### Which of the films that contain vanadium reaches the wanted surface energy

The question here is which of 12 films that contain vanadium has a surface energy of 3.60 J/m², within 0.10 J/m². The surface energy was calculated with PBE in Quantum ESPRESSO, for one candidate at a time. Earlier calculations give the mean nearest-neighbour distance of every candidate. These values are collected in the table below.

| candidate | crystal structure | film | mean nearest-neighbour distance (Å) |
|---|---|---|---|
| VB(001) | Cmcm | 7.4 Å | 1.97 |
| VInO4(010) | P2/c | 5.7 Å | 1.80 |
| Zr3VO8(001) | Immm | 10.2 Å | 1.98 |
| CaV2O6(110) | C2/m | 3.5 Å | 1.76 |
| Sr2VO4(001) | I4/mmm | 19.2 Å | 2.12 |
| VAg3(111) | Cu3Au type | 9.5 Å | 2.86 |
| Nb2VN3(100) | Pmn2_1 | 5.8 Å | 2.04 |
| Nb3VC2N2(11-20) | P-6m2 | 3.6 Å | 2.00 |
| LuYV2O8(100) | I-4m2 | 7.1 Å | 1.79 |
| LaVO4(100) | I4_1/amd | 7.5 Å | 1.84 |
| V3B2(100) | P4/mbm | 11.5 Å | 2.05 |
| ZrVSi(100) | P4/nmm | 9.2 Å | 2.58 |

For films that contain vanadium, earlier results indicate that the surface energy is mostly higher where the mean nearest-neighbour distance is larger. The choice of candidates follows this trend.

Starting with V3B2(100), we obtain a surface energy of 3.94 J/m². This is above the target, so we turned to VB(001), whose mean nearest-neighbour distance of 1.97 Å is smaller. Its result is 3.89 J/m². Since the result is too high, we moved to a smaller mean nearest-neighbour distance and calculated VInO4(010) (1.80 Å), obtaining 0.18 J/m². The result falls short of the target, which points to a crystal with a larger mean nearest-neighbour distance. For LaVO4(100), with 1.84 Å, the value is 0.40 J/m². Taken together, the results so far and the rule that guided the search place the wanted crystal at a mean nearest-neighbour distance between 1.84 Å and 1.97 Å. None of the candidates not yet computed falls within this interval, so the search ends here. The closest result was obtained for VB(001), at 3.89 J/m².